The question here is which of 9 crystals of two elements has an elastic constant C12 of 57.30 GPa to within 6.00 GPa. We calculate the elastic constant C12 candidate by candidate with MACE-MPA-0, using MACE 0.3.16. Each candidate's mean nearest-neighbour distance is already available from earlier calculations, and we list these values here.

```
candidate	structure	mean nearest-neighbour distance (Å)
NbZn3	Cu3Au type	2.7894
AlPd	CsCl type	2.6517
Al2Ir	I4_1/amd	2.5984
Ti3Ta	Fm-3m	2.8158
V13Co3	P4/mmm	2.5474
LaSm	R-3m	3.6783
CuRh	WC type	2.6477
AgTe3	Im-3m	3.0711
TaPd3	I4/mmm	2.7830
```

We are guided by earlier results for crystals of two elements, in which a larger mean nearest-neighbour distance mostly came with a lower elastic constant C12.

The first candidate is TaPd3, with an elastic constant C12 of 211.02 GPa. This is too high, so we turn to a crystal with a larger mean nearest-neighbour distance: LaSm, whose mean nearest-neighbour distance is 3.6783 Å. It gives 15.80 GPa. To bring the result up, we pick a crystal with a smaller mean nearest-neighbour distance, namely AgTe3 (3.0711 Å), and obtain 20.14 GPa. The value lies below the target, so we move to Ti3Ta, whose smaller mean nearest-neighbour distance of 2.8158 Å should help. It gives 116.54 GPa. None of the candidates left untried has a mean nearest-neighbour distance between 2.8158 Å and 3.0711 Å, which is where the results and the search rule place the crystal we want. We therefore close the search without a match. Of all the crystals computed, AgTe3 came nearest, at 20.14 GPa.